At which pressure does the density of states near the Fermi level of V (bcc) reach 1.721 states/eV per atom, within 0.005 states/eV per atom? I answer this with PBEsol calculations in VASP. Keep in mind that the calculations cover just 0, 3, 6 and 12 GPa. Values in between were not computed.

Starting at 6 GPa, I obtain 1.692 states/eV per atom.

The result falls short of the target, and a single run gives no direction. I therefore try 0 GPa, which yields 1.748 states/eV per atom.

By a straight line through the two most recent points, the target lies at about 2.9 GPa. At 3 GPa, the closest setting I can use, I get 1.719 states/eV per atom.

That is within the tolerance, which ends the search.